A target minimum direct gap among crystals that contain mercury

We screen 10 crystals that contain mercury for a minimum direct gap of 0.36 eV, with a tolerance of 0.03 eV. Each calculation uses RPBE in SIESTA and treats a single candidate. The following table gives the known mean atomic mass for all candidates.

| candidate | structure | mean atomic mass (u) |
|---|---|---|
| Be2HgS3 | P6_3mc | 52 |
| Zn2Hg2SeS3 | Pm | 88 |
| Cd6HgTe7 | R3m | 126 |
| MgHgTeSe | R3m | 108 |
| ZnHgSeS | R3m | 94 |
| Zn2CdHgSe4 | P3m1 | 95 |
| Cd3HgSe2S2 | P3m1 | 95 |
| Cd2HgS3 | P6_3mc | 87 |
| Mg2HgSe3 | P-3m1 | 81 |
| HgSiCS | P3m1 | 68 |

The choice of candidates follows a trend in earlier results for crystals that contain mercury. There, a higher mean atomic mass mostly comes with a smaller minimum direct gap.

1. The search begins with Mg2HgSe3. Its minimum direct gap is 0.88 eV.
2. The result is too high. We therefore pick a crystal with a higher mean atomic mass: Cd6HgTe7, at 126 u. It gives 0.36 eV.

The target is met by Cd6HgTe7, with 0.36 eV. The search used two runs in total.